Search over pressure for a target change in volume per atom of Si (diamond)

The question addressed is at which pressure the change in volume per atom of Si (diamond) reaches −1.484 %, within 0.200 %. This is answered by PBE calculations in VASP. The choice of setting is confined to 1.5, 3, 4.5 and 6 GPa, as runs cannot be performed anywhere else.

A first run was made at 4.5 GPa, giving −4.480 %. As the value is too low and the direction could not yet be judged, a second run was carried out at 3 GPa. A value of −3.102 % was obtained. According to a straight line through the last two points, the target lies at about 1.2 GPa. A run at the nearest setting, 1.5 GPa, yielded −1.610 %. The result lies within the tolerance of the target, and no further runs are made. In total, three runs were required.